To find the pressure that brings the minimum optical phonon frequency of HgCdTe2 (P3m1) to 17.8 cm⁻¹ (within 0.6 cm⁻¹), I ran a series of MACE-MPA-0+D3(BJ) calculations with MACE 0.3.16. Only the following settings are available for the runs: 0, 1, 2 and 4 GPa.

The first run, at 0 GPa, gives 22.2 cm⁻¹. Too high on the first try, and that try was already at one end of the range. So the remaining candidates all lie on one side, and the next run uses 1 GPa, giving 20.4 cm⁻¹. Fitting a straight line to the last two runs suggests 2.4 GPa. The closest setting on offer is 2 GPa, and the result is 18.0 cm⁻¹. That meets the target within the tolerance, and the search ends here.